## The maximum zone-centre phonon frequency without LO shift of crystals of space group C2/m: a screening study

Calculations with r2SCAN in the unnamed plane-wave code are made one candidate at a time to find which of 11 crystals of space group C2/m has a maximum zone-centre phonon frequency without LO shift of 920.19 cm⁻¹, within 20.00 cm⁻¹. The candidates and their known mean atomic mass are as follows.

\begin{tabular}{lr}
\hline
candidate & mean atomic mass (u) \\
\hline
Cd2Ag3BiO6 & 71.12 \\
Li2CO3 & 12.31 \\
Sc2Ga2InN5 & 41.42 \\
NbInO4 & 45.29 \\
LaNbO4 & 49.30 \\
Ge3Sn & 84.15 \\
MoPb2O5 & 73.79 \\
Mg2ZnHg3O6 & 67.65 \\
Mg2Nb2O7 & 31.49 \\
Sc2Si2O7 & 23.46 \\
Ba2LaTaO6 & 69.05 \\
\hline
\end{tabular}

Among crystals of space group C2/m, those with a higher mean atomic mass have mostly had a lower maximum zone-centre phonon frequency without LO shift in earlier results, and the search uses this as a guide.

For Mg2ZnHg3O6, the first candidate, the maximum zone-centre phonon frequency without LO shift comes out as 674.07 cm⁻¹.

With the result too low, the search turns to a lower mean atomic mass. LaNbO4, with 49.30 u, gives 808.79 cm⁻¹.

A straight line through the last two results puts the target at a mean atomic mass of about 34.13 u. Of the remaining candidates, Mg2Nb2O7 comes nearest (31.49 u) and gives 923.45 cm⁻¹.

The result agrees with the target of 920.19 cm⁻¹ within the tolerance. The search ends with this crystal.